At which pressure does the density of Sr2TiSnO6 (P4/mmm) come to 5.98 g/cm³, within 0.01 g/cm³? We answer this with PET-MAD-S 1.6 calculations in UPET. Calculations are available only at 0, 2, 4 and 8 GPa.

Starting at 2 GPa, we obtain 5.80 g/cm³. It is known that pressure raises the density. As the result was too low, the search moved to 4 GPa and obtained 5.86 g/cm³.

The linear estimate from the last two runs places the target near 8.0 GPa. We run at 8 GPa, the closest available setting, and obtain 5.98 g/cm³. With this, the search for 5.98 g/cm³ is complete after three runs.